Objective: a density of 3.42 g/cm³ ± 0.01 g/cm³ for CaO (rock salt), reached by adjusting the biaxial strain in the (111) plane. Method: r2SCAN, run in the unnamed plane-wave code. Runs can only be made at the following settings: -1.6, -0.8, 0, +0.8 and +1.6 %.

At -1.6 %, the first calculation yields 3.46 g/cm³. The result so far is too high, and stretching a crystal usually lowers its density. On that basis the search continues with 0 %, which returns 3.38 g/cm³. By a linear estimate the target lies at about -0.80 %. The nearest setting, -0.8 %, is run next and gives 3.42 g/cm³. This agrees with the target within tolerance, which ends the search.

All runs from this section are given below in order of execution.

```
strain (%)  density (g/cm³)
-1.6                   3.46
0                      3.38
-0.8                   3.42
```